The question is at which strain along [100] under uniaxial stress the mean nearest-neighbour distance of AlGa2As3 (Cm) reaches 2.4702 Å, within 0.0004 Å. I answered it with MACE-MPA-0 calculations in MACE. Runs are possible only at -1.5, -1, -0.5 and 0 %.

I started at 0 %, which gives 2.4790 Å. The value so far is too high. Since stretching a crystal usually moves its atoms apart, the next run was −0.5 %, which gave 2.4767 Å. From a straight line through the last two points, the target falls at about −1.91 %. At −1.5 %, the nearest setting, the result is 2.4701 Å. This lies within the tolerance of the target, which ends the search.

Here are the runs, in the order in which they were made:

```
strain (%)	mean nearest-neighbour distance (Å)
0	2.4790
-0.5	2.4767
-1.5	2.4701
```